Which pressure gives GaAlAs2 (R3m) the right mean nearest-neighbour distance

We want to find the pressure at which GaAlAs2 (R3m) has a mean nearest-neighbour distance of 2.475 Å, give or take 0.001 Å. To get there, we run PBE in GPAW. We can only run it at 0, 0.5, 1 and 1.5 GPa, so those are the settings to pick from.

First try: 0 GPa, which gives 2.487 Å.

We know that pressure usually brings the atoms closer together. With the current value too high, the sensible next step is 1 GPa, and that gives 2.475 Å. That's within the tolerance of the target, so we can stop here.